# Screening crystals of space group Pnma for a chosen formation energy

Let's find a crystal among 11 crystals of space group Pnma whose formation energy is −2.41 eV/atom, within 0.09 eV/atom. We run VASP 6.6.1 with PBE+U on one candidate at a time.

We don't have to calculate the mean atomic mass. It is already known for all candidates:

| candidate | mean atomic mass (u) |
|---|---|
| VFeBO4 | 26 |
| MnZnSnO4 | 43 |
| GdAuAs | 143 |
| KNa2MnO3 | 27 |
| NdCoO3 | 50 |
| CrAuSiO4 | 49 |
| NaVF5 | 24 |
| PrGdIn | 138 |
| GdHoOs | 171 |
| NaFeCuO2 | 35 |
| SrGdCuSe3 | 91 |

To choose the next candidate, we lean on earlier results for crystals of space group Pnma, which show that those with a higher mean atomic mass mostly have a higher formation energy.

The first candidate is MnZnSnO4, which gives −1.83 eV/atom. Too high. NaVF5, whose mean atomic mass is 24 u, is lower in mean atomic mass and gives −3.09 eV/atom. From the last two results, a straight line says we need a mean atomic mass of roughly 34 u. Among the remaining crystals, NaFeCuO2 is nearest with 35 u. Its result is −1.32 eV/atom. Linearly, the last two results point to a mean atomic mass near 28 u. The closest candidate still open is KNa2MnO3 at 27 u, which gives −1.74 eV/atom. The result exceeds the target, so a lower mean atomic mass is needed. VFeBO4 has 26 u and gives −2.38 eV/atom. This is the one, so we stop the search here.